Finding the biaxial strain in the (001) plane that gives Cs2Sn2Br3Cl3 (Pmm2) a target volume per atom

At what biaxial strain in the (001) plane does the volume per atom of Cs2Sn2Br3Cl3 (Pmm2) come to 36.52 Å³, within 0.09 Å³? To find out, we ran PET-OMAD-S calculations in UPET 0.3.1 at several settings. Only the settings -2.4, -1.2, 0, +1.2 and +2.4 % are available for runs, so the search is limited to these.

The first run, at 0 %, gives 35.83 Å³.

Our current value is too low. Physics points the way here: stretching a crystal usually gives it more volume. Following that, we moved to +2.4 % and obtained 36.72 Å³.

The target now lies between the results at 0 % and +2.4 %, so the next run is at +1.2 %, between the two. It gives 36.28 Å³.

No available setting gives a result within the tolerance. The target, 36.52 Å³, falls between what +1.2 % and +2.4 % produce, and these two are neighbours in the range. Of them, +2.4 % comes closest at 36.72 Å³. Interpolating linearly between the two results puts the target at roughly +1.9 %.